## Mean nearest-neighbour distance of Al8Cd2NiPt (P2/m) as a function of biaxial strain in the (001) plane

Calculations with PBEsol in VASP are used to find the biaxial strain in the (001) plane that gives Al8Cd2NiPt (P2/m) a mean nearest-neighbour distance of 2.475 Å, with a tolerance of 0.001 Å. Runs are available at -0.75, 0, +0.75 and +1.5 % and at no intermediate or further settings.

The first calculation is done at 0 % and gives 2.470 Å. It is known that stretching a crystal usually moves its atoms apart. With the current value too low, this points to +1.5 % as the next setting. The run gave 2.480 Å. A linear estimate from the last two results gives about +0.75 %. The closest setting that can be used is +0.75 %, and it gives 2.475 Å. Since this is close enough to 2.475 Å, the search is complete.